This page records a search for the biaxial strain in the (0001) plane that brings the in-plane stress of Ga4Tl4Se5S3 (P3m1) to −0.9 GPa (tolerance 0.2 GPa), using PBE+D3(BJ) as implemented in Quantum ESPRESSO. Results can be obtained at -2, -1, +1 and +2 %, but not at intermediate or further settings.

The search begins at −2 %, where the result is −1.8 GPa. The result up to this point is too low. Given that more stretching needs more tensile stress, the setting −1 % is taken next, and it gives −0.9 GPa. The result is within the tolerance, so no further runs are needed. The search required two runs in total.